I want to find which of 8 crystals of space group Fmm2 that contain tin has a Young's modulus of 54 GPa, within 1 GPa. I calculate the Young's modulus one candidate at a time with PET-OMAD-S in UPET. From earlier calculations I already have the volume per atom for every candidate, listed below.

\begin{tabular}{lr}
\hline
candidate & volume per atom (Å³) \\
\hline
CuAg11Sn4 & 17.8 \\
Ge3Sn & 27.1 \\
Si3Sn & 24.5 \\
Si2Ge2Sn3Pb & 28.2 \\
Si2GeSn & 25.3 \\
Si3Ge2Sn2Pb & 26.2 \\
Si2Ge4SnPb & 25.4 \\
SiGe2Sn2Pb3 & 31.8 \\
\hline
\end{tabular}

Earlier results for crystals of space group Fmm2 that contain tin show that those with a larger volume per atom mostly have a lower Young's modulus. I use this to guide the choice.

My first calculation is for Si3Sn. The result is 77 GPa. Too high, so I move to a larger volume per atom and pick Si2Ge2Sn3Pb (28.2 Å³). The result is 54 GPa. So this is the one, found after two runs.